Finding the biaxial strain in the (001) plane that gives NiAg4PdSn2 (Pm) a chosen strain normal to the plane

For NiAg4PdSn2 (Pm), the question is which biaxial strain in the (001) plane gives a strain normal to the plane of 2.862 % within 0.200 %. It is answered with PBEsol calculations, run in SIESTA 5.4.2. Runs are possible at -2, -1, +1 and +2 %, and not at any setting in between.

A first run is made at -1 %. It gives 1.365 %.

It is known that a crystal that is stretched in a plane usually gets thinner across it. As the value obtained so far is too low, the search moves to -2 %, and the result there is 2.846 %. This is close enough to the target to fall within the tolerance, and the search finishes with two runs.